Question: which biaxial strain in the (0001) plane gives WMo2N3 (P6_3/mmc) a density of 11.72 g/cm³, within 0.02 g/cm³? It is answered by runs with PET-OMat-S in UPET 0.3.1. At settings other than -2.4, -1.6, -0.8 and 0 %, no runs are possible.

A first calculation at 0 % yields 11.45 g/cm³.
Next step: -1.6 %, chosen because the value is too low and stretching a crystal usually lowers its density. This run gives 11.72 g/cm³.
The search therefore ends here, after two runs, with a result close enough to 11.72 g/cm³.